Using the unnamed code with PBEsol, I determine at which biaxial strain in the (10-10) plane the density of Sc (hcp) is 3.13 g/cm³, to within 0.01 g/cm³. My calculations are restricted to the settings 0, +0.75, +1.5 and +2.25 %, so I cannot evaluate any value in between.

I start at 0 %. The result is 3.16 g/cm³. The result so far is too high. Since stretching a crystal usually lowers its density, I move to +1.5 %, which gives 3.10 g/cm³. The linear estimate from the last two runs is about +0.75 %. The closest setting is +0.75 %. It gives 3.13 g/cm³. The result lies within the tolerance. I end the search after three runs.